For HfTi3Si2Ge2 (Pm), the question is which pressure gives a lattice parameter c of 6.568 Å, with a tolerance of 0.005 Å. The runs use PBEsol in VASP. Calculations are available only at 0, 1.5, 3, 4.5 and 6 GPa.

Starting at 0 GPa, the result is 6.643 Å. So far the value is too high. It is known that pressure usually shortens the lattice parameters, and this points to 1.5 GPa as the next setting. The calculation there gives 6.618 Å.

On a straight line through the last two runs, the target falls at roughly 4.5 GPa. The next run is therefore at 4.5 GPa, which gives 6.569 Å. The result is within the tolerance, and with that the search is complete after three runs.